## Finding a target shear modulus among crystals that contain cadmium

Which of these 11 crystals that contain cadmium reaches a shear modulus of 20.7 GPa within 0.5 GPa? Running them in turn with PET-OMat-S+D3(BJ) in UPET 0.3.1. The table lists the volume per atom for each candidate. These values come from earlier calculations.

```
candidate            volume per atom (Å³)
ZnCdO2 (P3m1)                        14.3
MgZn2CdSe2S2 (P3m1)                  23.2
Cd6TeSe2S3 (P31m)                    27.8
Li2CdSnS4 (I-42m)                    22.0
V2Cd2O7 (Fd-3m)                      11.5
Zn2Cd2Se3S (Fmm2)                    24.7
HgCdTe2 (R3m)                        35.0
Cd2TeS (P3m1)                        29.8
Cd3HgSeS3 (P3m1)                     26.2
ZnCd3Se3S (Pm)                       26.2
Cd3Br4Cl2 (P-1)                      28.1
```

We pick using a trend seen before in crystals that contain cadmium. Those with a larger volume per atom mostly have a lower shear modulus. The trend is not assumed beyond crystals that contain cadmium. Cd3HgSeS3 first. Result: 15.5 GPa. Under target, so smaller volume per atom next. Candidate Zn2Cd2Se3S, volume per atom 24.7 Å³. Result: 20.6 GPa. This is the one. We stop here.